A search was undertaken among 9 crystals of space group P-3m1 for a mean nearest-neighbour distance of 2.7185 Å, within 0.0090 Å. Candidates are treated individually, with EAM in LAMMPS. Each candidate's mean atomic mass, known beforehand, is given in the following table.

```json
[
  {"candidate": "Fe3Pd", "mean atomic mass (u)": 68},
  {"candidate": "Ta4W5", "mean atomic mass (u)": 183},
  {"candidate": "AlCu3", "mean atomic mass (u)": 54},
  {"candidate": "AlNi2", "mean atomic mass (u)": 48},
  {"candidate": "Co3Pd", "mean atomic mass (u)": 71},
  {"candidate": "Fe5Ni", "mean atomic mass (u)": 56},
  {"candidate": "TiTa", "mean atomic mass (u)": 114},
  {"candidate": "Cu9Au2Pt", "mean atomic mass (u)": 97},
  {"candidate": "CoAg", "mean atomic mass (u)": 83}
]
```

Among crystals of space group P-3m1, earlier results indicate that a higher mean atomic mass mostly goes with a larger mean nearest-neighbour distance. The selection of candidates is guided accordingly.

The search started from CoAg, for which the calculated mean nearest-neighbour distance is 2.5849 Å.

The result lies below the target. Accordingly, TiTa was selected, whose mean atomic mass of 114 u is higher. Its calculation yielded 2.9012 Å.

A straight line through the last two results places the target at a mean atomic mass of about 96 u. Of the remaining candidates, Cu9Au2Pt comes nearest, at 97 u, and it gave 2.6004 Å.

The search now ends without a result. According to the results so far and the rule that directed the search, a mean atomic mass between 97 u and 114 u would be needed. None of the candidates not yet tried has a value in that range. The closest result belongs to Cu9Au2Pt, with 2.6004 Å.